Which strain along [001] under uniaxial stress gives TiN (rock salt) a uniaxial stress of -20.471 GPa, to within 2.000 GPa? We find out by calculating with PBE in VASP 6.6.1. Here the calculations cover -3, -1.5, +1.5 and +3 % and no other settings.

We start at +3 % and get 13.802 GPa.
Right now we are too high. Here the physics helps: more stretching needs more tensile stress. That points us to -1.5 %, which gives -9.185 GPa.
The linear estimate from the last two runs puts the target at about -3.7 %. So we go to -3 %, the nearest setting we have, which gives -19.565 GPa.
We are within the tolerance now, so we can stop. In total it takes three runs.